The aim was to find the biaxial strain in the (0001) plane at which TaNbS4 (P-6m2) attained a volume per atom of 20.47 Å³ within 0.03 Å³. Calculations were performed with rVV10 in the unnamed plane-wave code. Only the settings 0, +0.8, +1.6 and +2.4 % were available for the calculations.

At +1.6 %, the initial run resulted in 20.24 Å³. The next step followed from the fact that stretching a crystal usually gives it more volume. Given that the value so far was too low, +2.4 % was evaluated and produced 20.47 Å³. With this value within the tolerance, the search ended.